**On the pressure needed for a given mean nearest-neighbour distance in Sr2CaTi3O9 (P4/mmm)**

The question here is the pressure at which Sr2CaTi3O9 (P4/mmm) attains a mean nearest-neighbour distance of 2.0866 Å, within 0.0010 Å, and it is answered by calculations with PET-MAD-S 1.6 in UPET. Runs could be performed at 0, 1.5, 3, 4.5 and 6 GPa and at no other settings.

Starting at 0 GPa, the value obtained is 2.0974 Å. The value so far was too high. Since pressure usually brings the atoms closer together, the next run moved to 3 GPa, which gave 2.0863 Å. That result is within the tolerance, and no further runs were needed.